Picking one of the crystals that contain oxygen by its density

Among 13 crystals that contain oxygen, which one comes to a density of 5.8 g/cm³, within 0.1 g/cm³? To find out, WC calculations are run in SIESTA 5.4.2, one crystal at a time. We already have the mean atomic mass for all candidates, as listed here.

| candidate | mean atomic mass (u) |
|---|---|
| ScZn2Al3O8 (R-3m) | 27.5 |
| HfWO5 (I4mm) | 63.2 |
| ZrWO5 (I4mm) | 50.7 |
| Zr2TiSiO8 (I-4) | 32.2 |
| HfTiCd2O6 (R3) | 54.7 |
| HfSiO4 (I-4m2) | 45.1 |
| Sr3ZrNb2O9 (P-3m1) | 45.6 |
| SnO2 (fluorite) | 50.2 |
| HfTiO4 (P2_1/c) | 48.4 |
| HfO2 (I4/m) | 70.2 |
| ZnO (zinc blende) | 40.7 |
| Ti3GeO8 (Immm) | 28.7 |
| Sr2TiSnO6 (Fm-3m) | 43.8 |

For crystals that contain oxygen, earlier results suggest that mean atomic mass and density rise together: a higher mean atomic mass usually means a higher density. This is how the candidates are chosen.

The first candidate is HfO2, with a density of 8.4 g/cm³.

That is above the target, so the next candidate has a lower mean atomic mass: Sr2TiSnO6, at 43.8 u. It gives 5.7 g/cm³.

That matches the target 5.8 g/cm³ within the tolerance, and the search ends after two runs.